Search among crystals that contain oxygen for a target band gap

Which of 11 crystals that contain oxygen has a band gap of 2.836 eV, within 0.200 eV? The band gap is calculated for one candidate at a time, with r2SCAN in GPAW 26.7.0.

Earlier calculations provide the formation energy of every candidate. The values are shown below.

```
candidate,formation energy (eV/atom)
ScTi2CuO6 (I-42m),-2.77
CaRuO3 (Cmcm),-2.00
Na2BiSbO6 (R3),-1.55
Mg2SiSnO6 (Cm),-2.50
LaTa2AlO8 (C2),-3.17
Ca2SO (P4/mmm),-2.54
NbPbNO2 (P4/mmm),-1.60
Cu2HgSiO4 (Pmn2_1),-1.29
Ba3ZrTi2O9 (P4mm),-3.43
Hf2N2O (C2/m),-2.40
Y4HfGe3O14 (R-3m),-3.11
```

For crystals that contain oxygen, earlier results indicate that the band gap mostly falls as the formation energy rises. Candidates were therefore chosen on this basis.

Y4HfGe3O14 is calculated first. A band gap of 3.957 eV is obtained. The last value lies above the target. Moving to a higher formation energy, Ca2SO (-2.54 eV/atom) is calculated, and 2.787 eV is obtained. The target 2.836 eV is thereby met, so this crystal was taken as the one looked for.